Screening crystals of space group Cc for a chosen value of the maximum zone-centre phonon frequency without LO shift

We have 12 crystals of space group Cc and want one with a maximum zone-centre phonon frequency without LO shift of 455 cm⁻¹, give or take 20 cm⁻¹. The maximum zone-centre phonon frequency without LO shift is obtained from PET-OMat-S calculations in UPET 0.3.1, for one candidate after another. As a guide, the following table lists the mean atomic mass of each candidate, which is known beforehand.

| candidate | mean atomic mass (u) |
|---|---|
| Mg2ScVO6 | 24.05 |
| NbAlBi | 109.62 |
| Au2SiS3 | 86.37 |
| Hf3MoN2 | 109.91 |
| NbGaBi | 123.87 |
| MgMnZnN3 | 31.11 |
| HfAu2S3 | 111.44 |
| ScAlAsP | 44.46 |
| RuWN2 | 78.23 |
| NbInBi | 138.90 |
| Au2PbS3 | 116.22 |
| WSnO5 | 54.65 |

Among crystals of space group Cc, a higher mean atomic mass has mostly gone together with a lower maximum zone-centre phonon frequency without LO shift in earlier results, and we use this to choose.

We start with NbInBi, whose maximum zone-centre phonon frequency without LO shift comes out as 207 cm⁻¹.

To bring the value up, we pick NbAlBi, whose mean atomic mass of 109.62 u is lower. This yields 301 cm⁻¹.

A linear estimate based on the last two results suggests a mean atomic mass of about 61.65 u. We therefore calculate WSnO5, whose mean atomic mass of 54.65 u is the nearest remaining, and find 935 cm⁻¹.

Fitting a straight line to the last two results gives a mean atomic mass of about 96.27 u for the target. The best match left is Au2SiS3, with 86.37 u, and it gives 518 cm⁻¹.

There is no match, then. According to both the search rule and the results in hand, the crystal we want ought to have a mean atomic mass somewhere between 86.37 u and 109.62 u. None of the untried candidates lies between those values. Of everything computed, Au2SiS3 came closest, at 518 cm⁻¹.